Question: which of 11 crystals of space group P3m1 has a minimum direct gap of 0.83 eV, within 0.04 eV? Method: HSE03 in VASP 6.6.1, one candidate per run. All calculations start from structures that had been relaxed with PBEsol.

The mean atomic mass of each candidate is already known and listed below.

| candidate | mean atomic mass (u) |
|---|---|
| Si3Ge2Sn | 58.04 |
| GaIn2P3 | 65.38 |
| SiGe7 | 67.06 |
| AlGaInAs3 | 72.72 |
| BaAlSiH | 48.35 |
| Al2InAs2P | 58.27 |
| ScAuSe2 | 99.97 |
| LiInS2 | 46.47 |
| ZnSnO2 | 54.02 |
| CdSnPbSe3 | 112.54 |
| Mg2Zn2SeS3 | 44.32 |

Among crystals of space group P3m1, those with a higher mean atomic mass mostly have a smaller minimum direct gap. The search uses this as a guide.

1. The first run is for Si3Ge2Sn. Its minimum direct gap is 0.52 eV.
2. This is too low. A crystal with a lower mean atomic mass is next: LiInS2, with 46.47 u. It gives 1.53 eV.
3. A straight line through the last two results puts the target at a mean atomic mass of about 54.49 u. Of the candidates left, ZnSnO2 comes nearest, with 54.02 u. It gives 0.80 eV.

This crystal is the match. The search took three runs.